# Na2MgPb (P6_3/mmc): density of states near the Fermi level against share of Mg replaced by In

Which share of Mg replaced by In brings the density of states near the Fermi level of Na2MgPb (P6_3/mmc) to 0.343 states/eV per atom? We accept results within 0.006 states/eV per atom. Each run is done with the unnamed code at the PBE level. Runs are only possible at 25, 50, 75 and 100 %.

Starting point: 100 %. This gives 0.453 states/eV per atom.

The opening run used one end of the settings. Its value is above what we want. Only the settings on one side can help now. With 50 %, the result is 0.343 states/eV per atom.

The result falls within the tolerance. The search is done, with two runs in total.